We look for the biaxial strain in the (001) plane that brings the isotopically pure lattice thermal conductivity at 300 K of TiCoSb (half-Heusler) to 26.44 W/(m K), within 0.20 W/(m K), using PBEsol calculations in VASP 6.6.1. Only the settings -0.75, 0, +0.75 and +1.5 % are available for runs.

Starting at +1.5 %, the result is 21.84 W/(m K).
The value from the first run, taken at an end of the range, is too low. This leaves the settings on one side only, and +0.75 % comes next, giving 23.54 W/(m K).
By a straight line through the last two points, the target lies at about -0.53 %. -0.75 % is nearest and gives 26.54 W/(m K).
This lies within the tolerance of the target, so no further run is needed. Total: three runs.